## Finding the biaxial strain in the (110) plane that gives Mo3Si (Pm-3n) a chosen density

For Mo3Si (Pm-3n), we look for the biaxial strain in the (110) plane that gives a density of 8.93 g/cm³ within 0.01 g/cm³. The density is calculated with PBE, using CP2K. For this question, the set of allowed settings is fixed: -3, -2, -1 and 0 %.

We start at -3 %. The result is 9.12 g/cm³. The next run uses -2 % and gives 9.02 g/cm³. This choice follows from two facts: the value so far is too high, and stretching a crystal usually lowers its density. A straight line through the last two runs reaches the target at about -1.1 %. The nearest available setting is -1 %, and it gives 8.92 g/cm³. This is within the tolerance, so the search ends.

For reference, the runs described so far are given below in the order of calculation.

<table>
<tr><th>strain (%)</th><th>density (g/cm³)</th></tr>
<tr><td>-3</td><td>9.12</td></tr>
<tr><td>-2</td><td>9.02</td></tr>
<tr><td>-1</td><td>8.92</td></tr>
</table>